Calculations with LDA in VASP 6.6.1 are used to locate the share of Zr replaced by Pb at which the band gap of BaZrO3 (cubic perovskite) equals 1.6 eV to within 0.2 eV. Runs are available only at 0, 25, 50, 75 and 100 %.

The search starts at 100 %, where the value is 0.0 eV. With the first run at an end of the range and its result too low, the remaining candidates lie on one side. 50 % is run next and gives 1.7 eV. The result matches the target of 1.6 eV within the tolerance, so the search stops after two runs.